One at a time, 11 crystals of the WC type are examined with r2SCAN in GPAW 26.7.0 to find a crystal whose minimum optical phonon frequency comes to 191 cm⁻¹, within 10 cm⁻¹. Earlier calculations provide the mean nearest-neighbour distance of each candidate, as listed below.

\begin{tabular}{lr}
\hline
candidate & mean nearest-neighbour distance (Å) \\
\hline
NbP & 2.544 \\
WGe & 2.569 \\
ZrHf & 3.157 \\
HfSe & 2.717 \\
MoC & 2.192 \\
LiPd & 2.619 \\
HfS & 2.608 \\
MoP & 2.456 \\
MnFe & 2.413 \\
WC & 2.198 \\
MnCo & 2.416 \\
\hline
\end{tabular}

In crystals of the WC type, as earlier calculations show, a larger mean nearest-neighbour distance mostly coincides with a lower minimum optical phonon frequency. The search takes this tendency as its guide.

The first candidate is MnCo, whose minimum optical phonon frequency comes out as 220 cm⁻¹. With the value above the target, MoP is chosen for its larger mean nearest-neighbour distance of 2.456 Å. Its result is 394 cm⁻¹. Despite its mean nearest-neighbour distance, MoP leaves the value further from the target than before. The guide is imperfect, and the search goes on from here. Since the value is too high, the next candidate should have a larger mean nearest-neighbour distance. LiPd, with 2.619 Å, gives 198 cm⁻¹. That matches the target of 191 cm⁻¹, so this crystal is the one being looked for.